**The lattice parameter a of Nd2TiZnO6 (P4/mmm) as a function of pressure: locating the target**

The question for Nd2TiZnO6 (P4/mmm) is at which pressure its lattice parameter a reaches 3.8785 Å, within 0.0040 Å. We are answering it with MACE-MPA-0 calculations in MACE. Only 0, 5, 10 and 15 GPa are open to us as settings for the runs.

Starting from 0 GPa, we get 3.9066 Å. So far the result is too high. Since pressure usually shortens the lattice parameters, we moved to 10 GPa next, and that gave 3.8495 Å. A straight line through the last two runs reaches the target at about 4.9 GPa. The nearest setting we can use is 5 GPa, which gives 3.8767 Å. This is close enough to the target of 3.8785 Å, and we stop after three runs.